Ba4As2O (I4/mmm): adjusting biaxial strain in the (100) plane to reach a set mean nearest-neighbour distance

Task: find the biaxial strain in the (100) plane at which the mean nearest-neighbour distance of Ba4As2O (I4/mmm) reaches 2.9026 Å, within 0.0020 Å. Calculations with PBEsol in VASP 6.6.1 answer this. At 0, +0.8, +1.6 and +2.4 % a run is possible, and at no other setting.

A first calculation at 0 % returns 2.8890 Å. The value so far is too low. Since stretching a crystal usually moves its atoms apart, the next setting is +0.8 %. It gives 2.9034 Å. Close enough to 2.9026 Å. The search stops after two runs.